Among 13 crystals of space group P-6m2 that contain selenium, we look for a density of states near the Fermi level of 0.823 states/eV per atom, within 0.020 states/eV per atom. One candidate at a time, r2SCAN+rVV10 calculations in VASP give the density of states near the Fermi level. We take the structures from an earlier relaxation with PBE+D3(BJ).

The table lists the mean atomic mass of each candidate, which is already known.

| candidate | mean atomic mass (u) |
|---|---|
| TaWSe4 | 113.4 |
| TaMoTe2Se2 | 115.0 |
| VSeS | 54.0 |
| NbSeS | 68.0 |
| NbMoSe2S2 | 68.5 |
| NbReSe4 | 99.2 |
| TaWTe2Se2 | 129.7 |
| VTeSe | 85.8 |
| TaSeS | 97.3 |
| VMoSe2S2 | 61.5 |
| TaReSe4 | 113.8 |
| TiMoSe2S2 | 61.0 |
| VSnSe2S2 | 65.3 |

Among crystals of space group P-6m2 that contain selenium, a higher mean atomic mass mostly goes with a higher density of states near the Fermi level, according to earlier results. This guides which candidate we try.

We begin with TiMoSe2S2 and obtain a density of states near the Fermi level of 0.110 states/eV per atom.

The value falls short, and TaWTe2Se2 (mean atomic mass 129.7 u, which is higher) comes next, giving 0.815 states/eV per atom.

This crystal meets the target of 0.823 states/eV per atom, so the search ends after two runs.